This search covers 12 crystals of three elements. The goal is a band gap of 3.843 eV within 0.200 eV, and candidates are calculated one after another using PBE0@PBE in GPAW. The structures used here were first relaxed with LDA. The tabulated values were then calculated on those fixed structures. For each candidate the mean atomic mass is known in advance. The values are as follows.

```
candidate	structure	mean atomic mass (u)
Sr3P2O8	R-3m	34.83
Al3Sb2As	Imm2	66.56
HgPbS2	R3m	117.98
SrZrN2	R-3m	51.71
CaSnO3	cubic perovskite	41.36
K2SeO	P6_3mc	43.29
BaSeS	Cc	82.79
Ga3AlAs4	Cc	66.98
Si2GeN4	P2_1/m	26.40
ZrWO5	I4mm	50.72
SrLiSb	Pnma	72.11
SrHfN2	R-3m	73.53
```

In earlier results for crystals of three elements, candidates with a higher mean atomic mass mostly showed a smaller band gap. That trend guides the selection here. Starting with Ga3AlAs4, we obtain 2.254 eV. That is below the target, so the next candidate should have a lower mean atomic mass: ZrWO5, whose mean atomic mass is 50.72 u. It gives 3.865 eV. This crystal falls within the tolerance of the target, so the search ends with it.